Calculations with PBE in SIESTA are made for one candidate at a time to find which of 11 crystals that contain boron has a minimum direct gap of 3.66 eV to within 0.10 eV. The formation energy of each candidate is known from earlier calculations and is listed below.

| candidate | formation energy (eV/atom) |
|---|---|
| GaInBN3 (Cm) | −0.249 |
| AlB2N3 (I-4m2) | −1.195 |
| GaBP2 (P-4m2) | −0.227 |
| AlB5Sb6 (Cm) | 0.361 |
| Al3Ga2BP6 (P3m1) | −0.375 |
| InB2AsN2 (Cm) | −0.117 |
| ScBN2 (P-4m2) | −0.915 |
| BP (zinc blende) | −0.433 |
| AlBAs2 (P3m1) | −0.024 |
| Al2In3BN6 (Cm) | −0.494 |
| B2PN (P3m1) | −0.364 |

Guiding rule, from earlier results for crystals that contain boron: the formation energy and the minimum direct gap mostly move in opposite directions, so a higher formation energy points to a smaller minimum direct gap.

The search begins with GaBP2, for which the result is 0.36 eV. Since the result is below target, AlB2N3 is chosen for its lower formation energy of −1.195 eV/atom. It gives 3.61 eV. The value agrees with 3.66 eV within tolerance, which identifies this crystal as the one being searched for.